I am searching for the shear strain between [11-20] and [1-100] that brings the band gap of Ga4InN5 (R3m) to 0.54 eV, within 0.01 eV. Each run is an optB88-vdW calculation in SIESTA. The structures are not relaxed at this level. I took them from a PBE relaxation done beforehand. I can only run the calculations at 0, +1.5, +3 and +4.5 %.

Run 1 at 0 %: 0.63 eV. My starting point was already at the end of the range, and the result there was too high. That leaves only one direction to go, so the next run was +1.5 %, which gave 0.58 eV. A straight line through the last two runs reaches the target at about +2.7 %. The nearest setting available is +3 %, which gives 0.54 eV. This is within tolerance, so the search ends after three runs.